**Search for a target bulk modulus among crystals that contain lanthanum**

Which of 13 crystals that contain lanthanum has a bulk modulus of 84.2 GPa, to within 5.0 GPa? The bulk modulus is obtained candidate by candidate from SevenNet-0 calculations in SevenNet 0.13.0.

Earlier calculations give the formation energy of each candidate, as listed in the following table.

| candidate | formation energy (eV/atom) |
|---|---|
| LaCuO3 (cubic perovskite) | -2.02 |
| LiLaGeP2 (Pmmm) | -0.73 |
| La2GaPt2As (Imm2) | -1.19 |
| La2ScAlO6 (R-3) | -3.44 |
| La4SeSO4 (P2/m) | -3.17 |
| LaYNb2O8 (C2) | -3.12 |
| LaLuAl2O6 (P4/mmm) | -3.25 |
| KLaC2O6 (Pmn2_1) | -2.22 |
| La3NbO7 (Cmmm) | -3.30 |
| La2VCuS6 (Fm-3m) | -1.19 |
| LaLuY2O6 (P3m1) | -3.51 |
| LaCdNiSi (Cmmm) | -0.51 |
| LaGdY10 (Cm) | 0.00 |

Earlier calculations on crystals that contain lanthanum indicate that formation energy and bulk modulus mostly move in opposite directions: a higher formation energy usually accompanies a lower bulk modulus. The candidates are chosen accordingly. LaGdY10 is taken first and gives 36.1 GPa. Since the result is too low, La2VCuS6 is chosen next for its lower formation energy (-1.19 eV/atom). Its calculation yields 85.6 GPa. This crystal is therefore the one sought, and the search ends.